The question is this. At what strain along the line at right angles to a shortest lattice vector under uniaxial stress does the minimum direct gap of WS2 (single layer) reach 1.84 eV, within 0.01 eV? We answer it with PBEsol calculations in VASP. Only a fixed set of settings is allowed: 0, +0.5, +1 and +2 %.

Run one, at 0 %, returns 1.94 eV. The first setting was the outermost one available. Its value was too high. So the remaining choices all lie on one side. We try +1 % next and obtain 1.89 eV. From the last two runs, a linear estimate gives roughly +2.00 %. The closest setting we can use is +2 %. There the value is 1.84 eV. That is close enough to 1.84 eV. The search stops after three runs.

The table below lists every run described above, in the order in which they were made.

```
strain (%)  minimum direct gap (eV)
0                              1.94
1                              1.89
2                              1.84
```